### Locating a target mean nearest-neighbour distance among crystals that contain boron

Calculations with PBE+D3(BJ) in GPAW 26.7.0, made for one candidate at a time, are to find which of 12 crystals that contain boron has a mean nearest-neighbour distance of 1.58 Å, within 0.02 Å. Below, each candidate is listed with its mean atomic mass, which is already known.

| candidate | structure | mean atomic mass (u) |
|---|---|---|
| LiHgB2C2 | P-3m1 | 42 |
| BAsO4 | I-4 | 25 |
| AlBP2 | P-3m1 | 25 |
| B2TeS2 | P-3m1 | 43 |
| InB7P8 | P-6m2 | 27 |
| AlB2N3 | P-6m2 | 15 |
| AlB3As4 | Imm2 | 45 |
| AlB3As4 | Pmm2 | 45 |
| B2SbP | P-4m2 | 44 |
| AlB7P2N6 | Pm | 16 |
| BAs | zinc blende | 43 |
| AlBN2 | P-6m2 | 16 |

Earlier results for crystals that contain boron show that those with a higher mean atomic mass mostly have a larger mean nearest-neighbour distance. This relation guides the choice among the candidates.

1. First, BAs is calculated. Its mean nearest-neighbour distance comes out as 2.06 Å.
2. Too high a result calls for a lower mean atomic mass. The choice falls on AlB2N3, whose mean atomic mass is 15 u, and it gives 1.59 Å.

This crystal is therefore the one sought, and the search ends.